Which of 14 crystals that contain rhodium has a Fermi velocity of 4.0 ×10⁵ m/s, within 0.2 ×10⁵ m/s? Calculations in the unnamed plane-wave code with HSE06 answer this, one candidate after another. For each candidate, earlier calculations provide the volume per atom. The table collects these values.

\begin{tabular}{lrr}
\hline
candidate & structure & volume per atom (Å³) \\
\hline
Pt2Rh & I4/mmm & 14.603 \\
CuRh2 & I4/mmm & 13.172 \\
RhPb & NiAs type & 20.313 \\
VRh3 & Cu3Au type & 13.205 \\
PtRh2 & Immm & 14.028 \\
PtRhSi & half-Heusler & 14.620 \\
NbCo2Rh & P4/mmm & 12.479 \\
RhSn & NiAs type & 18.807 \\
Cu2Rh & CdI2 type & 12.639 \\
PtRh3 & I4/mmm & 13.888 \\
PtRh & P4/nmm & 14.323 \\
Rh2WMo & P4/mmm & 14.350 \\
NbRhIr2 & P4/mmm & 14.473 \\
NbNi2Rh & P4/mmm & 12.751 \\
\hline
\end{tabular}

Within crystals that contain rhodium, crystals with a larger volume per atom mostly show a higher Fermi velocity. This comes from earlier results. It guides which candidate we try.

The first candidate is RhSn. Its Fermi velocity comes out at 9.4 ×10⁵ m/s. The value is too high. We therefore choose a crystal with a smaller volume per atom. That crystal is CuRh2, with 13.172 Å³. It gives 4.1 ×10⁵ m/s. The value meets the target of 4.0 ×10⁵ m/s. The search ends with this crystal.